## Search over pressure for a target volume per atom of HfO2 (fluorite)

Which pressure gives HfO2 (fluorite) a volume per atom of 10.51 Å³ within 0.02 Å³? Calculations with r2SCAN in VASP answer this. Runs are restricted to 0, 3, 6 and 9 GPa, with no intermediate settings possible.

Starting from 0 GPa gives 10.63 Å³. The value so far is too high. Since pressure lowers the volume per atom, the next run uses 3 GPa, which gives 10.52 Å³. That matches the target of 10.51 Å³ within the tolerance, and the search stops here.